### Screening crystals of space group Amm2 for a target density

We sought which of 11 crystals of space group Amm2 has a density of 6.163 g/cm³, within 0.200 g/cm³, calculating the density one candidate at a time with PBE in Quantum ESPRESSO 7.5.

The mean atomic mass of each candidate, which was already known, is listed in the following table.

```
candidate    mean atomic mass (u)
LiTaO3                       47.2
Ti2Co3Si3Ge                  47.7
CaZn3Se4                     69.0
CaZn3O4                      37.5
SrTi2PbO6                    48.7
Li2NbBiO6                    41.2
Ti2Pb2SO5                    62.2
NaLiTa2O6                    48.8
CaZn3S4                      45.6
ZrHf3O8                      62.9
NbAlPb2O6                    63.0
```

Among crystals of space group Amm2, a higher mean atomic mass has mostly gone with a higher density in earlier results, and the choice of candidates is guided by this.

1. For the first candidate, CaZn3O4, the calculation gives 4.406 g/cm³.
2. Being too low, this led us to a candidate with a higher mean atomic mass, namely Ti2Co3Si3Ge (47.7 u), for which the calculation gives 6.039 g/cm³.

With this result, the search has found the crystal it was looking for, after two runs.